**RhSn (P2_13): adjusting strain along [110] under uniaxial stress to reach a set transverse strain**

This search aimed to find the strain along [110] under uniaxial stress that brings the transverse strain of RhSn (P2_13) to 0.358 %, within 0.030 %. All runs used PBEsol in CP2K 2026.2. Runs were only possible at -1, -0.5, +0.5 and +1 %.

A first run was made at -0.5 % and gave 0.175 %. Because a crystal that is stretched in one direction usually shrinks across it and the last result was too low, the next setting followed directly: -1 %. Its run gave 0.354 %. That result met the target of 0.358 %, and no further runs were made.